The following question is considered: at which biaxial strain in the (0001) plane is an in-plane stress of 12.89 GPa obtained for NbMoN2 (P-3m1), within 1.00 GPa? It is answered by calculations with r2SCAN in VASP. The settings open to calculation are restricted to -2, -1, +1 and +2 %.

A value of −7.08 GPa results from the first run, at −1 %. Because the current result is too low and more stretching needs more tensile stress, the search proceeds to +2 %. The value found there is 12.25 GPa. This is within the tolerance, and the search ends.